For SiGeO4 (Pmn2_1), I look for the shear strain between [001] and [100] at which the minimum optical phonon frequency comes to 145.4 cm⁻¹, within 0.4 cm⁻¹, using rigid-ion Morse in LAMMPS. Keep in mind that the setup allows 0, +1.5, +3 and +4.5 % and nothing else.

Starting at 0 %, I get a value of 154.1 cm⁻¹. The first run was made at an extreme of the available settings, and the value obtained was too high. Only the settings on one side therefore remain, and +3 % is taken next. It gives 150.8 cm⁻¹. That is the right direction, but not yet far enough. At +4.5 %, further on, I get 145.3 cm⁻¹. That is within the tolerance, and the search stops here.